Which biaxial strain in the (0001) plane gives Zr6NiTe2 (P-62m) the density of states near the Fermi level we want

What biaxial strain in the (0001) plane puts the density of states near the Fermi level of Zr6NiTe2 (P-62m) at 0.611 states/eV per atom? Within 0.007 states/eV per atom is good enough. We try settings one by one with PBEsol in Quantum ESPRESSO 7.5. The choices are 0, +1.2, +2.4 and +3.6 %. Those are the only settings we can run.

Start with 0 %. It comes out at 0.595 states/eV per atom. Too low at the extreme setting. So we can drop that end and look only the other way. +2.4 % is next. The result is 0.683 states/eV per atom.

So the target lies between the results at 0 % and +2.4 %. We pick +1.2 %, which sits between them. It gives 0.631 states/eV per atom. Between 0 % and +1.2 % there is nothing else to try. The target 0.611 states/eV per atom lies between them, yet both results miss the tolerance. We report 0 %, with 0.595 states/eV per atom, as the closest. A straight line between the two suggests +0.5 %.

The table below lists every run so far, in order.

| strain (%) | DOS within 0.2 eV of the Fermi level (states/eV per atom) |
|---|---|
| 0 | 0.595 |
| 2.4 | 0.683 |
| 1.2 | 0.631 |